Crystals of space group R-3m: search for a given density

The question was which of 16 crystals of space group R-3m has a density of 10.09 g/cm³, within 0.30 g/cm³. We calculated the density for one candidate at a time with PBE in the unnamed plane-wave code. For each candidate, the mean atomic mass was known beforehand:

```
candidate  mean atomic mass (u)
GaSb3                     108.8
Y2AlN3                     41.1
InBi2F3                    98.3
Ga2Sb3                    100.9
BeSe2                      55.7
Mg3Sn2N2                   48.3
Ga3P                       60.0
Re2B3                      81.0
CaOs                      115.2
LiH                         4.0
Bi                        209.0
Mn2RuSe4                   75.3
Na2S3                      28.4
Al3N4                      19.6
CdF2                       50.1
MnCu                       59.2
```

We used a trend from earlier results for crystals of space group R-3m: those with a higher mean atomic mass mostly have a higher density. First calculated was BeSe2, with a density of 3.23 g/cm³. Too low. The next candidate, CaOs, had a higher mean atomic mass of 115.2 u and came out at 10.16 g/cm³. That matched the target of 10.09 g/cm³, and no further crystals were checked.